Reaching a set volume per atom in GeSn (Amm2) by adjusting the strain along [100] under uniaxial stress

Which strain along [100] under uniaxial stress brings the volume per atom of GeSn (Amm2) to 22.01 Å³, give or take 0.01 Å³? The answer comes from LDA calculations in CP2K 2026.2. At present, the runs are limited to -1.5, -1, -0.5 and 0 %.

The first run, at 0 %, gives 22.12 Å³. It is known that stretching a crystal usually gives it more volume. With the current value too high, the next setting is -0.5 %, and it gives 22.06 Å³. Following a straight line through the last two points, the target should be reached near -0.92 %. At -1 %, the closest available setting, the result is 22.02 Å³. With the target of 22.01 Å³ met within the tolerance, the search ends.

For reference, the runs described above appear in the following table in the sequence in which they were performed.

```
strain (%)  volume per atom (Å³)
0                          22.12
-0.5                       22.06
-1                         22.02
```